We wish to determine the pressure that brings the lattice parameter c of YNbCS (R3m) to 18.055 Å, to within 0.010 Å. The calculations are made in GPAW with PBEsol. Only the settings 0, 1.5, 3 and 6 GPa are available for the calculations.

To begin with, we try 0 GPa, and the result is 18.279 Å. The value so far is too high. We know that pressure usually shortens the lattice parameters, so the next setting to try is 1.5 GPa. It gives 18.220 Å. If we draw a straight line through the last two runs, it meets the target at roughly 5.7 GPa. We therefore take the nearest available setting, 6 GPa, and obtain 18.060 Å. This lies within the tolerance, and we stop the search at this point.